The goal here is to find the biaxial strain in the (110) plane at which ZnCd6S7 (I-4m2) has a density of 4.801 g/cm³, within 0.005 g/cm³. We answer this with PET-OMat-S+D3(BJ), using UPET. The runs can only be made at the following settings: -3, -2, -1 and 0 %.

A first calculation at 0 % yields 4.707 g/cm³. At this point the value is too low. It is known that stretching a crystal usually lowers its density, so the search moves to -1 %. The result there is 4.734 g/cm³. A straight line through the last two runs reaches the target at about -3.5 %. The nearest available setting is -3 %, which gives 4.798 g/cm³. This is within the tolerance, so the search ends after three runs.